### Matching a desired mean nearest-neighbour distance within a set of crystals that contain germanium

The task is to pick, from 8 crystals that contain germanium, a crystal with a mean nearest-neighbour distance of 1.843 Å within 0.030 Å. We calculate the mean nearest-neighbour distance with r2SCAN+D3(BJ) in the unnamed plane-wave code, one candidate at a time.

We already know the mean atomic mass of every candidate, as the table below shows.

```
candidate	structure	mean atomic mass (u)
In2Ge2O7	C2/m	44
Ge3N4	P6_3/m	39
Cu2GeCl6	R-3	46
Si3Ge3N8	P-6	30
Ga2SiGeO7	Cm	32
Pd2Ru3Si3Ge2	Cmmm	75
GeSnSe2S2	Pm	69
Ge2SeS3	C2	53
```

Earlier results for crystals that contain germanium show that those with a higher mean atomic mass mostly have a larger mean nearest-neighbour distance. This guides the choice of the next candidate.

The first candidate is Ge2SeS3, and its mean nearest-neighbour distance comes out as 2.247 Å.

Since the result is too high, we move to Si3Ge3N8, whose mean atomic mass of 30 u is lower. Its result is 1.757 Å.

The last two results, taken along a straight line, point to a mean atomic mass of about 34 u. Among those left, Ga2SiGeO7 with 32 u is nearest, and it gives 1.709 Å.

With Ga2SiGeO7 the result moved away from the target, so the mean atomic mass does not account for everything. Since the result is too low, we move to Ge3N4, whose mean atomic mass of 39 u is higher. Its result is 1.830 Å.

This is the crystal we wanted, and the search ended after four runs.